In this example we wanted to know at which biaxial strain in the (001) plane the band gap of SrTe (rock salt) reached 2.452 eV, within 0.008 eV. We answered this with HSE06@PBE calculations in GPAW. Before these calculations, the crystal structures had been relaxed with PBEsol. We restricted ourselves to -1.6, -0.8, 0, +0.8 and +1.6 %, because no calculations could be carried out at any other setting.

We started at +0.8 % and got 2.423 eV. The value was below the target, but a single run did not show the direction to move in. We tried +1.6 % next and got 2.452 eV. Since this was close enough to the target of 2.452 eV, no further runs were needed.